### How the strain along [001] under uniaxial stress controls the uniaxial stress of GeSn2N4 (P2_1/m)

Our question concerns GeSn2N4 (P2_1/m): what strain along [001] under uniaxial stress brings its uniaxial stress to -1.95 GPa, give or take 0.20 GPa? To find out, we run PBEsol calculations in VASP. Keep in mind that runs are available only at -2, -1, +1 and +2 %, so the answer has to be one of these values.

As a starting point we take +2 %, and the result is 2.34 GPa. Since the value is too high and more stretching needs more tensile stress, there is no need to test settings on the other side. The next run, at +1 %, produces 1.16 GPa.

A linear estimate from the last two runs puts the target at roughly -1.6 %. The nearest setting available is -2 %, which gives -2.09 GPa. This meets the target of -1.95 GPa within the tolerance, and the search is complete.

Taken together, the calculations above make up the following list of runs, given in chronological order.

| strain (%) | uniaxial stress (GPa) |
|---|---|
| 2 | 2.34 |
| 1 | 1.16 |
| -2 | -2.09 |